Search over thickness of a film with (001) faces for MgO (rock salt). Target electron affinity: 1.904 eV within 0.020 eV. Each run is a PBE+D3 calculation in GPAW. The available settings are 4.3, 6.4, 8.5 and 10.6 Å. No others can be run.

At 6.4 Å, the first calculation gives 1.721 eV. This is too low. One run does not show which way to go, so a second run is made at 8.5 Å. It gives 1.628 eV. That step went the wrong way. Turning back to 4.3 Å gives 1.894 eV. The target was 1.904 eV. This result is within the tolerance. No further runs are needed.